The aim is to set the biaxial strain in the (001) plane so that La3NbO7 (Cmcm) reaches a volume per atom of 15.040 Å³, to within 0.040 Å³. Calculations with PET-OMat-S in UPET 0.3.1 are used for this. The available settings are -3.6, -2.4, -1.2 and 0 %. No others can be run.

At -2.4 %, the starting point, the value is 14.799 Å³. So far the value is too low. Since stretching a crystal usually gives it more volume, the search moves to 0 %. The result is 15.275 Å³. Fit a straight line to the last two points. It meets the target at about -1.2 %. So the next run is at -1.2 %, the nearest setting, and gives 15.031 Å³. The target is met, so the search finishes.